At which biaxial strain in the (11-20) plane does the band gap of YScAl2O6 (P-3m1) come to 3.79 eV, within 0.01 eV? We answer this with PBEsol runs in VASP. The setup allows runs at -0.8, 0, +0.8 and +1.6 % and at no other settings.

Starting point 0 %. Result: 3.85 eV. The result lies above the target. To find out which way to go, we run at −0.8 % and get 3.89 eV.

The last step goes the wrong way. We switch to +0.8 %, on the other side, and get 3.81 eV. The last step goes the right way but not far enough. We move on to +1.6 % and get 3.75 eV. No setting meets the target. The neighbouring settings +0.8 % and +1.6 % bracket 3.79 eV, yet both miss the tolerance. +0.8 % comes closest at 3.81 eV, and linear interpolation puts the target near +1.07 %.